Finding the biaxial strain in the (0001) plane at which Al7As5P2 (R3m) has a given in-plane stress

We want the in-plane stress of Al7As5P2 (R3m) to be 1.6 GPa, within 0.2 GPa. The question is which biaxial strain in the (0001) plane gives this. Calculations with PET-MAD-S 1.6 in UPET answer it. A calculation is possible at -1, -0.5, +0.5 and +1 %, but at no other setting.

The first run is at +0.5 %. It gives 0.8 GPa. The value so far is too low. We know that more stretching needs more tensile stress. So the next setting is +1 %, on the side this points to. It gives 1.6 GPa. Done. The setting +1 % gives 1.6 GPa, which meets the target of 1.6 GPa.